Search of crystals that contain hafnium for a wanted shear modulus

A crystal with a shear modulus of 21.7 GPa, within 4.0 GPa, was sought among 9 crystals that contain hafnium. The shear modulus was calculated for one candidate after another with PET-OMat-S in UPET 0.3.1. For each candidate the volume per atom was known beforehand from earlier calculations, as shown in the following table.

| candidate | structure | volume per atom (Å³) |
|---|---|---|
| HfTaC2 | P-4m2 | 14.963 |
| Hf8Al2C3N3 | P3m1 | 14.226 |
| HfSi3Ge2C2 | R3m | 15.161 |
| Hf3Ni4Si | Pm | 15.013 |
| ZrHf5N6 | P2/m | 11.734 |
| Hf2Ti2C3N | R-3m | 11.238 |
| BaHfPCl | R3m | 25.428 |
| Hf2Nb4B3C2 | C2 | 13.425 |
| HfNbO4 | P-4m2 | 11.123 |

Among crystals that contain hafnium, earlier results indicate that the shear modulus is mostly lower where the volume per atom is larger. This served as a guide in the search.

For Hf8Al2C3N3, the first candidate, the shear modulus came out as 119.9 GPa. Too high a result was obtained, and the next candidate, BaHfPCl, was picked for its larger volume per atom of 25.428 Å³. Its result is 19.4 GPa. With this value the target of 21.7 GPa is reached within the tolerance, and this crystal was taken as the answer after two runs.